For Zn2TeSe (P3m1) I wanted the pressure at which the change in volume per atom reaches −4.59 %, within 0.30 %. I searched for it with Stillinger-Weber calculations in LAMMPS. Runs can be done at 2, 4, 6 and 8 GPa and at no other setting.

My first run was at 6 GPa. It gave −6.34 %. The value is too low, and one run alone does not show the direction. A second run at 8 GPa gave −8.06 %. Drawing a straight line through the last two results, I expected the target near 4.0 GPa. The closest setting I could use was 4 GPa, which gave −4.48 %. Since this lies within the tolerance, no further runs were needed. The search took three runs in total.